Screening films that contain arsenic for their ionisation energy

Using HSEsol in VASP 6.6.1, we calculate the ionisation energy of 12 films that contain arsenic one by one until a value of 3.33 eV, within 0.06 eV, is found. The geometries entering these calculations come from an earlier relaxation with r2SCAN. The table below lists the band gap of each candidate, as known from earlier calculations.

```
candidate	crystal structure	film	band gap (eV)
GaIn2AsP2(010)	Cc	12.3 Å	1.7
KSnAs(10-10)	P6_3mc	7.1 Å	0.7
In3SbAsP(100)	Imm2	8.9 Å	1.2
Al3As2P(11-20)	P3m1	7.9 Å	1.9
GaIn2SbAs2(100)	Imm2	8.6 Å	1.6
B3SbAs2(11-20)	P3m1	3.5 Å	1.9
GaIn4As5(100)	I-4	9.5 Å	1.3
InAs(11-20)	wurtzite	8.6 Å	1.6
KHgAs(11-20)	P6_3/mmc	9.0 Å	1.4
AlInAs2(11-20)	P3m1	8.3 Å	2.1
NaBeAs(11-20)	P6_3/mmc	3.8 Å	2.3
Ga2In2SbAs3(010)	Cm	4.2 Å	2.1
```

Among films that contain arsenic, a larger band gap mostly goes with a higher ionisation energy, as earlier results show. This tells us which candidates to try first.

Starting with In3SbAsP(100), we obtain an ionisation energy of 5.15 eV.

This is too high, so the next candidate should have a smaller band gap. We take KSnAs(10-10), with a band gap of 0.7 eV, and obtain 3.36 eV.

This is close enough to the target of 3.33 eV, so this is the crystal we set out to find.